The task is to find the pressure that gives ThAu2 (P6/mmm) a change in volume per atom of −2.36 % within 0.20 %. Each run is a SevenNet-0 calculation in SevenNet. Runs are restricted to the following settings: 1.5, 3, 4.5 and 6 GPa.

A first calculation at 1.5 GPa returns −1.24 %. The opening run was at the limit of the settings and gave too high a value. All other settings are therefore on the same side, and 4.5 GPa came next. It returned −3.40 %.

The straight line through the two most recent points crosses the target at about 3.1 GPa. Running at 3 GPa, the nearest option, gives −2.36 %. The value is acceptably close to −2.36 %, so no further runs are needed.